Locating a target formation energy within a set of crystals that contain magnesium

Among 13 crystals that contain magnesium, we searched for one with a formation energy of -0.8070 eV/atom, within 0.1000 eV/atom, calculating one candidate at a time with VASP at the PBEsol level.

The following table collects the mean nearest-neighbour distances of the candidates, which are known from earlier calculations.

```
candidate      structure  mean nearest-neighbour distance (Å)
Mg3Zn2SnO6            Cm                               1.9902
MgCd2CuO4            R3m                               2.0161
BaNa2MgP2O8        P-3m1                               1.7809
MgZn3Se4              Cm                               2.4560
Mg4ScAlO7       P6_3/mmc                               1.9455
Mg2Zn2Te3S            Pm                               2.5492
MgSc2C2            P-6m2                               2.1829
Mg4HfTiO8           C2/m                               1.9851
Mg4SiSnO8            I-4                               1.8402
K4Mg4SbAs3          I4mm                               2.9792
Ba3SrMg2P3Cl3         Cm                               2.7326
Li2MgPb         P6_3/mmc                               2.8329
Mg4ZnO5             I4/m                               2.0959
```

Earlier results for crystals that contain magnesium show that those with a larger mean nearest-neighbour distance mostly have a higher formation energy. This guides the choice among the candidates.

We began with Mg4SiSnO8, whose formation energy comes out as -2.5092 eV/atom. The value lies below the target, and the next candidate, MgZn3Se4, has a larger mean nearest-neighbour distance of 2.4560 Å. It yields -0.7882 eV/atom. This matches the target of -0.8070 eV/atom within the tolerance, so this crystal is the one in question.